**Selection of crystals that contain niobium by maximum zone-centre phonon frequency without LO shift**

This entry searches 9 crystals that contain niobium for a maximum zone-centre phonon frequency without LO shift of 260.0 cm⁻¹, within 5.0 cm⁻¹. Each candidate is calculated in turn with PBE+D3(BJ) in GPAW.

Earlier calculations give the mean nearest-neighbour distance of each candidate. They are listed below.

```
candidate,structure,mean nearest-neighbour distance (Å)
NbPI,P-6m2,2.621
NbSeSBr2,P-1,2.457
NbBr2Cl2,Cm,2.440
NbSe2,P6_3/mmc,2.590
NbS2,CdI2 type,2.467
NbSe2,CdI2 type,2.594
NbS2,P6_3/mmc,2.465
NbBiBr8,C2/m,2.604
NbTe2,CdI2 type,2.782
```

The choice is guided by earlier results for crystals that contain niobium. In these, a larger mean nearest-neighbour distance mostly comes with a lower maximum zone-centre phonon frequency without LO shift. The first candidate is NbSe2 (P6_3/mmc). Its maximum zone-centre phonon frequency without LO shift comes out at 302.4 cm⁻¹. The result is above the target. The next candidate should have a larger mean nearest-neighbour distance. NbPI, at 2.621 Å, gives 298.1 cm⁻¹. Too high. NbTe2 is chosen next for its larger mean nearest-neighbour distance of 2.782 Å. The result is 260.5 cm⁻¹. The crystal meets the target. No further candidates are needed.